The aim is to identify, among 10 sheets that contain sulfur, one whose minimum direct gap equals 1.29 eV within 0.04 eV. Each candidate is calculated separately in VASP using rev-vdW-DF2.

The table below shows the mean nearest-neighbour distance of each candidate, as obtained in earlier calculations.

```
candidate           form  mean nearest-neighbour distance (Å)
Pt3Se4S2        2 layers                                2.455
W2Se3S      single layer                                2.477
SnPS3           3 layers                                2.225
W3Se2S4         2 layers                                2.443
HfSn2Se5S       2 layers                                2.663
PtS2            2 layers                                2.398
Hf2TiSe3S3  single layer                                2.528
PtSnS4          2 layers                                2.436
GaSBr       single layer                                2.464
SrBiS2F     single layer                                2.563
```

For sheets that contain sulfur, previous results show a tendency for the minimum direct gap to be smaller where the mean nearest-neighbour distance is larger. This is used to guide the search.

For the first candidate, Pt3Se4S2, the calculation yields 0.59 eV.

Too low. The search turns to SnPS3, whose mean nearest-neighbour distance of 2.225 Å is smaller, and finds 1.70 eV.

That is too high, so the next candidate has a larger mean nearest-neighbour distance: PtS2, at 2.398 Å. It gives 1.27 eV.

The deviation from the target is within the tolerance, which identifies this crystal as the one sought.